Among 8 crystals of space group Cc, we look for one with an effective hole mass of 0.46 mₑ within 0.05 mₑ. The effective hole mass is calculated for one candidate at a time with PBE in CP2K. The geometries used here come from an earlier relaxation with PBEsol.

Previous calculations give the band gap of all candidates. They are shown in the following table.

| candidate | band gap (eV) |
|---|---|
| GaCuSeS | 0.521 |
| Al2InN3 | 2.098 |
| Cd4SiS6 | 1.531 |
| AlGaInN3 | 1.756 |
| P2Te2O9 | 3.637 |
| In3AsP2 | 0.312 |
| SrGa2O4 | 2.977 |
| BaGa2O4 | 3.079 |

We rely on a trend found in earlier results for crystals of space group Cc. A larger band gap there mostly comes with a larger effective hole mass. This trend informs which candidate to try. The first calculation, for BaGa2O4, gives 1.41 mₑ. Too high a result calls for a smaller band gap. The candidate AlGaInN3, at 1.756 eV, gives 0.47 mₑ. This crystal is the one that was sought. Its value matches the target of 0.46 mₑ within the tolerance.